**Dependence of the volume per atom of SnPbO3 (Amm2) on biaxial strain in the (010) plane**

For SnPbO3 (Amm2), the biaxial strain in the (010) plane is sought at which the volume per atom equals 14.397 Å³, with a tolerance of 0.020 Å³. The values are obtained from calculations with PBE in GPAW. Only the settings 0, +0.75, +1.5 and +2.25 % are accessible to calculation.

The search begins at 0 %, where the result is 14.243 Å³. The result so far is too low. The relation that stretching a crystal usually gives it more volume determines the side on which the search continues, and the calculation at +1.5 % yields 14.528 Å³. A straight line fitted to the last two values meets the target at approximately +0.81 %. The run at +0.75 %, the setting closest to this estimate, returns 14.386 Å³. This agrees with the target within the tolerance, so no further calculation is required.